### A search for a target transverse strain of Te (P3_121) by adjusting the strain along [0001] under uniaxial stress

The question here is which strain along [0001] under uniaxial stress brings the transverse strain of Te (P3_121) to -0.7 % within 0.1 %. It is answered with HSE06 calculations in VASP. The choice is limited to -1, -0.5, +0.5 and +1 %, because runs were possible only at these settings.

The search begins at +0.5 %, and the result there is -0.3 %.

Up to this point the value was too high. It is known that a crystal that is stretched in one direction usually shrinks across it, so the search moved to +1 % and obtained -0.7 %. This is within the tolerance, so the search ended after two runs.